## Search among crystals of two elements for a target longitudinal speed of sound

This search covers 11 crystals of two elements. The target is a longitudinal speed of sound of 5.8 km/s, within 0.1 km/s, calculated with revPBE in the unnamed code for one candidate at a time. Values of mean nearest-neighbour distance from prior calculations are available for all candidates:

\begin{tabular}{lrr}
\hline
candidate & structure & mean nearest-neighbour distance (Å) \\
\hline
NbN & rock salt & 2.218 \\
ZrIr3 & Cu3Au type & 2.821 \\
FeIr3 & Cu3Au type & 2.716 \\
HfIr3 & Cu3Au type & 2.815 \\
CrN & rock salt & 2.092 \\
ScIr3 & Cu3Au type & 2.799 \\
InN & rock salt & 2.366 \\
TaN & rock salt & 2.216 \\
ZrN & rock salt & 2.306 \\
TaIr3 & Cu3Au type & 2.782 \\
TiN & rock salt & 2.133 \\
\hline
\end{tabular}

Previous calculations on crystals of two elements show a tendency for the longitudinal speed of sound to be lower when the mean nearest-neighbour distance is larger, and this informs the selection.

First, HfIr3 is calculated, giving 4.9 km/s. This is too low, so a crystal with a smaller mean nearest-neighbour distance is taken next: FeIr3, whose mean nearest-neighbour distance is 2.716 Å. It gives 5.1 km/s. Drawing a straight line through the two latest results gives a mean nearest-neighbour distance of about 2.369 Å. InN, with 2.366 Å, is closest among those left and yields 5.8 km/s. This crystal is the one sought, and the search ends here.